Our aim was to find a candidate among 10 films that contain molybdenum with a density of states near the Fermi level within 0.03 states/eV per atom of 0.78 states/eV per atom. The calculations were done one crystal at a time in the unnamed code with PBEsol. For each candidate, the mean nearest-neighbour distance is known from previous calculations:

<table>
<tr><th>candidate</th><th>crystal structure</th><th>film</th><th>mean nearest-neighbour distance (Å)</th></tr>
<tr><td>NbWMo(001)</td><td>–</td><td>10 Å, Mo at the surface</td><td>2.697</td></tr>
<tr><td>W2MoSi5Ge(010)</td><td>Cm</td><td>6.8 Å</td><td>2.542</td></tr>
<tr><td>Ta5CoMo4(110)</td><td>–</td><td>9 Å, Co at the surface</td><td>2.644</td></tr>
<tr><td>Ta3WMo(100)</td><td>–</td><td>7 Å, Mo at the surface</td><td>2.636</td></tr>
<tr><td>VMo4Si2Ge(101)</td><td>I4/mcm</td><td>10.8 Å</td><td>2.515</td></tr>
<tr><td>MoGeO2(11-20)</td><td>R-3m</td><td>5.6 Å</td><td>2.026</td></tr>
<tr><td>FeCoMoB4(001)</td><td>–</td><td>12 Å, Fe at the surface</td><td>1.932</td></tr>
<tr><td>WMo5(100)</td><td>P2/m</td><td>5.4 Å</td><td>2.512</td></tr>
<tr><td>W6Mo(110)</td><td>C2/m</td><td>8.6 Å</td><td>2.612</td></tr>
<tr><td>MoSiC2(11-20)</td><td>P3m1</td><td>9.3 Å</td><td>1.891</td></tr>
</table>

Earlier results for films that contain molybdenum show that those with a larger mean nearest-neighbour distance mostly have a higher density of states near the Fermi level. We used this to guide which candidate to try.

For W2MoSi5Ge(010), our first candidate, we get a density of states near the Fermi level of 0.70 states/eV per atom. That falls short of the target. Moving to a larger mean nearest-neighbour distance, we tried W6Mo(110) at 2.612 Å, which gives 0.78 states/eV per atom. This crystal fits the target of 0.78 states/eV per atom, and the search ends after two runs.